At which thickness of a film with (001) faces does the minimum direct gap of RbBr (rock salt) come to 4.952 eV, within a tolerance of 0.005 eV? Calculations with SCAN, carried out in VASP, are used to answer this. Prior to these calculations, the crystal structures were relaxed with PBEsol. Runs were possible at 6.8, 10.2, 13.6 and 17 Å only, and the discussion below is confined to these settings.

A first run is made at 17 Å, yielding 4.935 eV. An extreme setting was chosen for the first run, and the result falls short of the target. Consequently the search is confined to one side of the range. The next run, at 10.2 Å, returns 4.979 eV.

The target falls between the values obtained at 10.2 Å and at 17 Å. A run at 13.6 Å, lying between them, yields 4.954 eV. As this value is within the tolerance of the target, the search is concluded, having required three runs in total.